Screening crystals that contain nitrogen for a specified band gap

Among 11 crystals that contain nitrogen, one with a band gap of 4.36 eV, within 0.10 eV, was to be found. Candidates were calculated one at a time with LAK in VASP 6.6.1. The crystal structures had been relaxed with PBE before these calculations were made.

The following table lists the mean atomic mass of each candidate, as already known:

| candidate | mean atomic mass (u) |
|---|---|
| ZrTaN2 (P4/mmm) | 75 |
| ZrCrN2 (P-6m2) | 43 |
| Ti3CN2 (Immm) | 31 |
| Si3N4 (Fd-3m) | 20 |
| Ga2InBN4 (P3m1) | 40 |
| HfWMo2N4 (P2/m) | 76 |
| Sc4AlInN6 (C2/m) | 34 |
| GaInN2 (R3m) | 53 |
| AlGaIn2N4 (I-42m) | 48 |
| TiSi2GeN4O2 (P1) | 26 |
| TaMn6PtN2 (P4/mmm) | 73 |

Earlier results for crystals that contain nitrogen show that those with a higher mean atomic mass mostly have a smaller band gap, and this was used to guide the choice of candidates.

1. A value of 1.31 eV was obtained for Ga2InBN4, the first candidate.
2. To bring the result up, Si3N4 was taken next, as its mean atomic mass of 20 u is lower. It gave 4.30 eV.

The tolerance is met, so this is the crystal that was being looked for.